This section determines the biaxial strain in the (010) plane that brings the mean nearest-neighbour distance of AlInCu2O4 (C2/m) to 1.913 Å within 0.002 Å. The calculations use PET-OMat-S in UPET 0.3.1. Our calculations admit no settings other than -1, -0.5, 0, +0.5 and +1 %.

The search opens with a run at -1 %. It yields 1.891 Å. The value so far is too low. Since stretching a crystal usually moves its atoms apart, the next run moves to -0.5 %, which gives 1.898 Å. From a linear estimate through the last two points, the target lies at about +0.57 %. At +0.5 %, the closest available setting, the calculation gives 1.914 Å. This lies within the tolerance, and the search ends after three runs.